This search aimed to find the strain along [001] under uniaxial stress that brings the density of Zn5Te4Se (Cm) to 5.590 g/cm³, within 0.005 g/cm³. All runs used PBEsol in VASP. Only the settings 0, +1, +2 and +3 % were available for the runs.

Starting at 0 %, we obtained 5.684 g/cm³. Because stretching a crystal usually lowers its density and the last result was too high, the next setting followed directly: +1 %. Its run gave 5.654 g/cm³. Following a straight line through the last two points, the target should be reached near +3.1 %. We used +3 %, the nearest available setting, and obtained 5.593 g/cm³. This was within the tolerance, so the search ended after three runs.

The table below lists every run in the order it was carried out.

| strain (%) | density (g/cm³) |
|---|---|
| 0 | 5.684 |
| 1 | 5.654 |
| 3 | 5.593 |